Screening of films with (100) faces for a target ionisation energy

Which of 12 films with (100) faces has an ionisation energy of 5.09 eV, within 0.08 eV? Candidates were calculated one at a time using r2SCAN in VASP.

From earlier calculations, the band gap was available for every candidate:

```
candidate,crystal structure,film,band gap (eV)
CdAg2SiS4(100),I-42m,13.8 Å,1.079
SrBrF(100),P4/nmm,6.3 Å,4.431
AlInP2(100),Pmn2_1,6.0 Å,1.472
SnPb2Te2Se(100),Imm2,8.9 Å,0.738
Ta2ZnO6(100),P4_2/mnm,9.5 Å,3.705
GaB2N3(100),Imm2,5.4 Å,2.741
Ge(100),P4_32_12,"11.9 Å, H-capped",1.308
GaIn2Sb3(100),Imm2,9.0 Å,0.909
CuBiSeO(100),P4/nmm,9.7 Å,0.181
Ag3PS4(100),Pmn2_1,3.8 Å,2.011
MgZn4S5(100),Imm2,7.6 Å,3.206
Ag2HgSiTe4(100),I-42m,15.7 Å,0.779
```

For films with (100) faces, earlier results indicated that the ionisation energy was mostly higher where the band gap was larger. The search made use of this.

1. The initial candidate, GaIn2Sb3(100), yielded an ionisation energy of 4.76 eV.
2. To bring the value up, a larger band gap was needed. Ge(100), at 1.308 eV, was calculated and returned 5.08 eV.

This crystal matched the requirement, and the search ended after two runs.